### Li3As (P6_3/mmc): finding the strain along [0001] under uniaxial stress that gives the wanted volume per atom

I wanted the strain along [0001] under uniaxial stress at which Li3As (P6_3/mmc) has a volume per atom of 15.683 Å³, to within 0.020 Å³. To find it, I ran PBEsol in VASP. The only settings available for runs are 0, +1, +2 and +3 %.

I began with +1 % and got 15.838 Å³. The result so far is too high. Since stretching a crystal usually gives it more volume, I moved to 0 %, which gives 15.690 Å³. That is within the tolerance, so the search ends here.